**Finding the strain along [001] under uniaxial stress that gives BaCl2 (fluorite) the desired birefringence**

The search described below seeks the strain along [001] under uniaxial stress at which BaCl2 (fluorite) has a birefringence of 0.0024, within 0.0005, with every run done with PBE in VASP. Runs are available at -1.5, -0.75, 0, +0.75 and +1.5 % and at no other settings, which means the setting in question can only be one of these.

The search begins at 0 %, where the result is 0.0000.

This is too low, and since one run alone does not show which way to go, a second run is made at +1.5 %, giving 0.0053.

From a straight line through the last two runs, the target should be reached at about +0.68 %. The next run is therefore made at +0.75 %, the nearest setting available, and gives 0.0026.

The result is within the tolerance of the target, which concludes the search.